Calculations with PBEsol in Quantum ESPRESSO are used to find the biaxial strain in the (0001) plane at which the phonon-limited electron mobility at 300 K of InAgO2 (R-3m) equals 347.7 cm²/(V s) within 0.6 cm²/(V s). For the mobility, the bands were fitted to HSE06 in VASP, and the electron–phonon couplings come from a GGA in Quantum ESPRESSO. Only the settings -1, -0.5, +0.5 and +1 % are available for calculation, and no values in between can be run.

Starting at +1 %, the result is 329.3 cm²/(V s). The search began at the limit of the available settings, and the result there was too low. With only one direction left open, the next run took +0.5 % and returned 330.5 cm²/(V s).

The step helped but fell short. Further on, at -1 %, the result is 347.5 cm²/(V s). Since the result is within the tolerance, the search ends.